There are 11 crystals of space group C2 to choose from, and the one wanted has a mean nearest-neighbour distance of 1.650 Å, to within 0.040 Å. Its mean nearest-neighbour distance is found by calculations with PBEsol in the unnamed plane-wave code, done for one candidate after another.

The following table gives the mean atomic mass of all candidates, which is known beforehand.

| candidate | mean atomic mass (u) |
|---|---|
| Al3GaIn2As6 | 69.2 |
| LuScSi2O7 | 35.3 |
| Cu5Sn | 72.7 |
| TiSiO4 | 23.3 |
| Si4Sn | 46.2 |
| YScF6 | 31.0 |
| SiGe3Sn2N8 | 42.5 |
| V2ZnO6 | 29.3 |
| Li4VCO6 | 15.6 |
| Na8TiSn3O12 | 32.5 |
| Sc2GeTe2Se2 | 82.2 |

For crystals of space group C2, previous calculations suggest that a higher mean atomic mass usually goes together with a larger mean nearest-neighbour distance. The search made use of this trend.

The search starts with Sc2GeTe2Se2, which gives 2.666 Å.

The value is too high. The next choice is therefore TiSiO4, which has a lower mean atomic mass of 23.3 u, and its result is 1.694 Å.

A linear estimate points to a mean atomic mass of about 20.6 u. Among the remaining crystals, Li4VCO6 is closest (15.6 u). For it, 1.661 Å is found.

This result is close enough to the target of 1.650 Å, so the search ends with this crystal after three runs.